Our target is a volume per atom of 22.0 Å³ for ScSe (rock salt), within 0.4 Å³. We vary the share of Sc replaced by Pb and calculate each setting with PBEsol in VASP 6.6.1. We restrict the search to 0, 25, 50, 75 and 100 %, since the setup allows runs at these settings only.

We start at 0 % and get 19.7 Å³. Because the first run starts at the end of the available range and falls short of the target, the search continues only on the remaining side. Setting 50 % follows and yields 24.3 Å³. The last two runs define a straight line that meets the target at roughly 25 %. We take 25 %, the nearest available setting, and obtain 22.0 Å³. This lies within the tolerance, and the search closes after three runs.